We look for a band gap of 1.19 eV, within 0.20 eV, among 12 crystals of space group P3m1. Each candidate is calculated in turn with PBEsol0 in VASP 6.6.1. Before these calculations, the structures had been relaxed with PBE.

The table below gives the known mean atomic mass of each candidate.

```
candidate   mean atomic mass (u)
ZnCdSeS                       72
Y2GaN3                        48
Ba2SrTi3O9                    43
Al3GaIn2N6                    39
LuScO3                        54
AlGaBN3                       25
Ga2AsP                        61
MgZnO2                        30
LaYO3                         55
Cd2HgS3                       87
NaCuCl2                       39
In2AsP                        84
```

In previous results for crystals of space group P3m1, the band gap is mostly smaller when the mean atomic mass is higher. That trend guides which candidate to try. First calculated: Ba2SrTi3O9, giving 4.59 eV. Above the target. Next is In2AsP, with a mean atomic mass of 84 u, which is higher. The calculation gives 1.25 eV. Since this lies within the tolerance, the search ends with this crystal.